At which strain along [001] under uniaxial stress the mean nearest-neighbour distance of ZrGeTe4 (Cmc2_1) reaches 2.724 Å, within 0.001 Å, is determined below by a series of r2SCAN+D3(BJ) calculations in VASP 6.6.1. The available runs are restricted to the settings -3.6, -2.4, -1.2 and 0 %.

The initial run is made at −1.2 % and gives 2.729 Å.

As the current value is too high and stretching a crystal usually moves its atoms apart, the search moves to −2.4 %. The result there is 2.724 Å.

This lies within the tolerance, and the search is complete after two runs.